## Target band gap among crystals that contain gallium

The search covers 10 crystals that contain gallium and looks for a band gap of 0.70 eV within 0.06 eV. Each candidate is calculated in turn with PBEsol in SIESTA 5.4.2. Structure relaxation was done separately, with r2SCAN. The following table gives the mean atomic mass of every candidate, known in advance.

| candidate | structure | mean atomic mass (u) |
|---|---|---|
| Mg2GaAgSe4 | Pmn2_1 | 67.76 |
| GaRu3Ge2 | P6/mmm | 86.37 |
| Al5GaAs6 | P-4m2 | 54.51 |
| MgZnGa2In2O8 | Pm | 41.91 |
| Ga2Cu3Ag | P3m1 | 72.99 |
| AlGa7As8 | Pm | 69.65 |
| Ga7As6P | R3m | 69.18 |
| Al2Ga3SbAs3N3 | P31m | 54.31 |
| Ga6InN7 | R3m | 45.09 |
| Li2AlGaO4 | Pc | 21.82 |

For crystals that contain gallium, the band gap is mostly smaller where the mean atomic mass is higher, according to earlier results. The next candidate is chosen on this basis.

1. First, Ga2Cu3Ag is calculated. Its band gap is 0.00 eV.
2. This is too low, so the next candidate has a lower mean atomic mass: Mg2GaAgSe4, with 67.76 u. It gives 1.56 eV.
3. The linear estimate from the last two results is a mean atomic mass of about 70.64 u. The closest candidate left is AlGa7As8, at 69.65 u, which gives 0.66 eV.

The crystal therefore meets the target 0.70 eV, which completes the search.